## Screening crystals of space group I-4 for a target volume per atom

Among 15 crystals of space group I-4, we seek one with a volume per atom of 20.1 Å³ (within 0.5 Å³). Candidates are calculated singly, with r2SCAN in the unnamed plane-wave code, until one meets this. For each candidate we already know the mean atomic mass, as listed below.

| candidate | mean atomic mass (u) |
|---|---|
| ZnAlGaSiAs4 | 61.23 |
| Li2CdSiS4 | 35.33 |
| GaCuSiSe4 | 68.18 |
| TiSiGe2N4 | 34.66 |
| AlAgSiSe4 | 68.40 |
| AlCu2BS4 | 36.64 |
| Al2GaInN4 | 36.82 |
| YV2AlO8 | 28.81 |
| AlPO4 | 20.33 |
| AlInCu2Se4 | 73.10 |
| Mg2SiGeAs4 | 56.13 |
| GaInCu2S4 | 54.98 |
| MgCdSi2As4 | 61.57 |
| HfTiGe2O8 | 41.63 |
| AlAgSiS4 | 41.60 |

Earlier results for crystals of space group I-4 show that those with a higher mean atomic mass mostly have a larger volume per atom. This guides the choice of the next candidate.

We start with AlPO4. Its volume per atom is 15.4 Å³.

The result is below the target. We therefore move to a higher mean atomic mass and take TiSiGe2N4 (34.66 u), which gives 13.2 Å³.

With TiSiGe2N4 the value moved in the wrong direction, which shows that mean atomic mass does not decide everything. The search continues. As the result lies below the target, the next choice is Mg2SiGeAs4, with a higher mean atomic mass of 56.13 u. It gives 24.0 Å³.

That is too high, so the next candidate is a crystal with a lower mean atomic mass: HfTiGe2O8, whose mean atomic mass is 41.63 u. It gives 9.9 Å³.

The last two results, taken on a straight line, point to a mean atomic mass of about 52.12 u. We therefore take GaInCu2S4, whose mean atomic mass of 54.98 u is nearest, and obtain 19.9 Å³.

Since this agrees with 20.1 Å³, the crystal sought has been found, after five runs.